The task is to find, among 16 crystals of space group Fm-3m that contain iron, one with a density of 11.02 g/cm³, to within 0.30 g/cm³. Each candidate is calculated separately with PBE in GPAW.

For all candidates the mean atomic mass is known beforehand. The table below gives it.

```
candidate	mean atomic mass (u)
FeW3	151.84
La2FeCoO6	48.86
K2FeAgF6	35.59
TaFePb2O6	74.72
GaFe3	59.31
FeNi6Pt	75.39
FeCu2H6	21.00
Cs2CdFeSi6N6	42.91
FeSi3	35.02
FeNi3	57.98
Cs2CdFeC6N6	36.89
Sr2MnFeO6	38.20
La2CrFeO6	48.17
Ba2FeMoO6	52.24
La2MnFeO6	48.46
FePb2H6	52.92
```

For crystals of space group Fm-3m that contain iron, previous results suggest a simple guide: where the mean atomic mass is higher, the density is mostly higher as well. The candidates are picked with this in mind. The first candidate is FeSi3, with a density of 4.66 g/cm³. That is too low, so the next candidate has a higher mean atomic mass: FeNi6Pt, with 75.39 u. It gives 10.68 g/cm³. Because this is too low, we try FeW3, which has a higher mean atomic mass (151.84 u), and obtain 16.73 g/cm³. No crystal was found. Taken together, the computed values and the search rule indicate that the wanted mean atomic mass lies between 75.39 u and 151.84 u. None of the candidates not yet computed falls there. Of the crystals computed, FeNi6Pt came closest, with 10.68 g/cm³.